# Screening of crystals that contain lead for minimum direct gap

The objective is to find, among 11 crystals that contain lead, a crystal whose minimum direct gap is 2.8 eV within 0.1 eV. Each candidate is calculated separately with r2SCAN in VASP. The candidates and their volume per atom, as obtained in earlier calculations, are listed in the table below.

<table>
<tr><th>candidate</th><th>volume per atom (Å³)</th></tr>
<tr><td>HgPb2TeO6 (Fm-3m)</td><td>14.48</td></tr>
<tr><td>SiPbO4 (I-4)</td><td>17.93</td></tr>
<tr><td>Pb2CBr2O3 (P4/mbm)</td><td>20.01</td></tr>
<tr><td>Zr2SnPb3O9 (Cm)</td><td>14.44</td></tr>
<tr><td>ZrSn2Pb3O9 (Cm)</td><td>14.14</td></tr>
<tr><td>NbInPb2O6 (P4/mmm)</td><td>13.88</td></tr>
<tr><td>SiSnPb2P4 (I-4)</td><td>25.02</td></tr>
<tr><td>Zn3PbTe2Se2 (Pm)</td><td>28.86</td></tr>
<tr><td>SnPb5Se6 (P2/m)</td><td>29.13</td></tr>
<tr><td>SrZr2PbO6 (I-42m)</td><td>14.06</td></tr>
<tr><td>CaPb2O5 (C2/c)</td><td>15.49</td></tr>
</table>

The selection relies on a trend seen in earlier results for crystals that contain lead: those with a larger volume per atom mostly have a smaller minimum direct gap. For ZrSn2Pb3O9, the first candidate, the calculated minimum direct gap is 3.6 eV. Since the result exceeds the target, the next candidate should have a larger volume per atom. This is SiPbO4 (17.93 Å³), which gives 2.8 eV. The crystal sought has thus been found after two runs.